The question is at which biaxial strain in the (001) plane the density of AlF3 (ReO3 type) reaches 2.977 g/cm³, within 0.010 g/cm³. Calculations with r2SCAN in VASP are used to answer it. It should be recorded that runs were possible at -2, -1, 0, +1 and +2 % and at no other settings.

Starting at −1 %, the calculation yielded 3.061 g/cm³. Since the value so far is too high and stretching a crystal usually lowers its density, the search continued with 0 %. This run gave 3.008 g/cm³. A straight line through the last two runs reaches the target at about +0.6 %. The nearest available setting, +1 %, gave 2.957 g/cm³. The target of 2.977 g/cm³ is bracketed by the results for 0 % and +1 %, which are neighbours among the available settings. Both miss the tolerance, so no setting is accepted. The result for +1 % is the closest, at 2.957 g/cm³. By linear interpolation the target would be reached at about +0.6 %.

A complete record of the runs, arranged in the order in which they were performed, is given below.

```
strain (%),density (g/cm³)
-1,3.061
0,3.008
1,2.957
```